The goal is an elastic constant C13 of 164 GPa, within 7 GPa. The candidates are 11 crystals of two elements. We calculate them one after the other with rev-vdW-DF2, using CP2K. Earlier calculations give the volume per atom of each candidate. The table lists them.

```
candidate             volume per atom (Å³)
TaPt2 (I4/mmm)                        16.2
Ta2Si (antifluorite)                  18.3
WO2 (P6_3/mmc)                        11.4
WO2 (rutile)                          11.0
PtSe2 (CdI2 type)                     20.9
CsSr4 (R-3m)                          60.2
MoTe2 (P6_3/mmc)                      26.5
WSe3 (P4/nmm)                         34.4
IrO2 (rutile)                         10.7
GeSn (wurtzite)                       30.2
IrPb (NiAs type)                      22.2
```

Among crystals of two elements, the elastic constant C13 is mostly lower where the volume per atom is larger. This is known from earlier results. We choose candidates with it in mind.

First we calculate IrPb. Its elastic constant C13 is 121 GPa.

The value is below the target. So the next crystal should have a smaller volume per atom. TaPt2 has 16.2 Å³, and it gives 182 GPa.

A straight line through the last two results puts the target at a volume per atom of about 18.0 Å³. Of the crystals left, Ta2Si comes nearest, with 18.3 Å³. It gives 159 GPa.

The search ends here, after three runs. This is the crystal we looked for.